## Selecting by formation energy among crystals that contain scandium

Among 12 crystals that contain scandium, I wanted to find one with a formation energy of −1.9335 eV/atom, allowing 0.0600 eV/atom. Rather than calculating all of them, I computed the formation energy with LDA in CP2K 2026.2 for one candidate after another. The following table summarises the mean nearest-neighbour distance of each candidate, taken from calculations carried out earlier.

| candidate | structure | mean nearest-neighbour distance (Å) |
|---|---|---|
| ScInP2 | P4/mmm | 2.65 |
| Sc4AsP3 | Pm-3m | 2.62 |
| Sc2AlInN4 | Pmmm | 2.13 |
| ScSbTe3 | P3m1 | 2.82 |
| YScN2 | P4/mmm | 2.32 |
| Sc3AlN4 | Pm-3m | 2.18 |
| Sc2Ge2Te5 | R3m | 2.80 |
| ScAgI4 | P2/m | 2.86 |
| Y6ScAlN8 | C2/m | 2.32 |
| Sc2Ti2O7 | C2/m | 1.85 |
| ScInN2 | C2/m | 2.23 |
| Sc3AlN4 | Imm2 | 2.03 |

Among crystals that contain scandium, a larger mean nearest-neighbour distance has mostly gone together with a higher formation energy in earlier results, and I let this guide my choice.

I began with ScSbTe3, for which the formation energy comes out as −0.4931 eV/atom. The result is above the target. Moving to a smaller mean nearest-neighbour distance, I took ScInN2, at 2.23 Å, which gives −1.1793 eV/atom. Too high. The next choice is therefore Sc2Ti2O7, with a smaller mean nearest-neighbour distance of 1.85 Å. Its result is −3.6232 eV/atom. A linear estimate from the last two results places the target near a mean nearest-neighbour distance of 2.11 Å. The closest remaining candidate is Sc2AlInN4 (2.13 Å), which gives −1.5045 eV/atom. A straight line through the last two results puts the target at a mean nearest-neighbour distance of about 2.07 Å. Of the remaining candidates, Sc3AlN4 (Imm2) comes nearest, at 2.03 Å, and it gives −2.0357 eV/atom. In all, I made five runs in this search. On the evidence of those runs and of the rule by which candidates were chosen, the crystal I was seeking should have a mean nearest-neighbour distance between 2.03 Å and 2.13 Å, but no candidate left untried lies in that interval. The closest value among my results was −2.0357 eV/atom, obtained for Sc3AlN4 (Imm2).